### Screening crystals that contain magnesium by volume per atom

Which of 11 crystals that contain magnesium has a volume per atom of 20.251 Å³, within 0.600 Å³? The volume per atom is calculated with r2SCAN in the unnamed code, one candidate at a time.

Here is the mean atomic mass of every candidate, which is known beforehand.

| candidate | mean atomic mass (u) |
|---|---|
| MgZn3F8 (Immm) | 31.04 |
| MgZnCd2Se4 (Amm2) | 78.80 |
| MgZn3O4 (Pm-3m) | 35.56 |
| MgSiN2 (I-42d) | 20.10 |
| MgZn3SiSnO8 (R3m) | 35.37 |
| Sr2MgBiO6 (Fm-3m) | 50.45 |
| Mg2Hg2TeSe2S (Pm) | 95.92 |
| Mg2Cd2TeS3 (Pm) | 62.15 |
| Mg2GeSnAs4 (I-4) | 67.45 |
| Mg6Zn2GaN (P4/mmm) | 36.03 |
| MgIn2As2 (R-3m) | 80.76 |

Earlier results for crystals that contain magnesium show that those with a higher mean atomic mass mostly have a larger volume per atom, which helps guide the choice.

1. The search opens with MgIn2As2, and the result is 24.884 Å³.
2. Above target. Next is Mg2GeSnAs4, chosen for its lower mean atomic mass (67.45 u), and it gives 26.145 Å³.
3. Contrary to the rule of thumb, Mg2GeSnAs4 moved the result away from the target. Other factors besides mean atomic mass are at work, so the search continues. Since the last value exceeds the target, a candidate with a lower mean atomic mass is chosen. Mg6Zn2GaN (36.03 u) gives 20.122 Å³.

This crystal meets the target, so the search is done.